Finding the thickness of a film with (110) faces that gives InAs (zinc blende) a target ionisation energy

The target here is an ionisation energy of 4.86 eV for InAs (zinc blende), accepted within 0.01 eV. Runs at different values of the thickness of a film with (110) faces are calculated with PBEsol in GPAW 26.7.0 until one meets it. Calculations are possible at 4.3, 8.6, 12.9 and 17.2 Å. Settings in between these values are not covered.

Starting at 8.6 Å, the calculation returns 4.92 eV.

This is above the target, and a single run does not show which way to move, so a second run is made at 12.9 Å. It gives 4.86 eV.

The search is complete after two runs, because this value is within the tolerance.